We look for a crystal with a band gap of 1.920 eV, allowing 0.100 eV. There are 12 candidates, all crystals that contain zirconium. The calculations use PBE in VASP, one candidate at a time.

Earlier calculations give the mean nearest-neighbour distance of each candidate. The table lists them.

| candidate | mean nearest-neighbour distance (Å) |
|---|---|
| ZrRuN2 (R-3m) | 2.20 |
| MgZrSeC (P3m1) | 2.22 |
| YZr2Al3Ni3 (Ima2) | 2.59 |
| ZrGe3O8 (Pm) | 1.82 |
| Lu3ZrSe4 (Pm-3m) | 2.80 |
| ZrHfTi2S8 (P1) | 2.45 |
| Rb2Zr2O5 (P4/mmm) | 2.26 |
| ZrGe2SnO6 (P4/mmm) | 2.21 |
| CaZrPd2Sn2 (R3m) | 2.77 |
| ZrTiPb2O6 (Cm) | 2.03 |
| Zr3Hf4C3N4 (I4mm) | 2.29 |
| MgZrTa2O8 (Cm) | 1.95 |

Earlier results for crystals that contain zirconium show that a larger mean nearest-neighbour distance mostly goes with a smaller band gap. We use this to choose.

The first candidate is ZrTiPb2O6. Its band gap comes out as 2.847 eV.

Above the target. The next candidate, Rb2Zr2O5, has a larger mean nearest-neighbour distance of 2.26 Å. It gives 1.988 eV.

The result meets 1.920 eV. This is the crystal we sought, found after two runs.